How the mean nearest-neighbour distance of Ti3GeO8 (R3m) depends on share of Ti replaced by Sn: status of the search

I am looking for the share of Ti replaced by Sn at which the mean nearest-neighbour distance of Ti3GeO8 (R3m) comes to 1.854 Å (within 0.003 Å), using MACE-MPA-0 in MACE. I have set up calculations at 0, 33.3, 66.7 and 100 % only. Settings between these values are not possible.

My first calculation was at 33.3 %. The result is 1.790 Å. This is too low. One run does not tell me which direction to go, so I made a second run at 100 %, which gives 1.854 Å. That is close enough to the target of 1.854 Å, and the search ends here.